# Search for a target band gap among crystals that contain sulfur

Which of 11 crystals that contain sulfur has a band gap of 0.6 eV, within 0.1 eV? To answer this, the band gap is computed for each candidate in turn, with HSEsol in VASP 6.6.1. The crystal structures were relaxed beforehand with PBEsol, a different method from the one used for these values.

Known values of the mean atomic mass for all candidates are given in the table.

| candidate | structure | mean atomic mass (u) |
|---|---|---|
| Pb2SeS | P4/mmm | 131.4 |
| Mg5ZnHg2Te4S4 | P1 | 76.7 |
| CuInS2 | P3m1 | 60.6 |
| K4SeS | P4/mmm | 44.6 |
| Zn3BeSeS3 | P3m1 | 47.5 |
| Pb2SeS | R-3m | 131.4 |
| GeSnS4 | I-4 | 53.3 |
| SbAsTe2S | R3m | 96.8 |
| Sc2SO2 | I4/mmm | 30.8 |
| Nb2ZnCdS7 | C2 | 53.5 |
| Ag5BiS4 | Cmc2_1 | 87.7 |

Among crystals that contain sulfur, earlier calculations indicate that those with a higher mean atomic mass generally have a smaller band gap, and the selection was made on this basis.

The first candidate is K4SeS, with a calculated band gap of 3.1 eV.

The result lies above the target, so Pb2SeS (P4/mmm), whose mean atomic mass is higher at 131.4 u, is calculated next. It yields 0.5 eV.

As the result lies within the tolerance, the search ended with this crystal.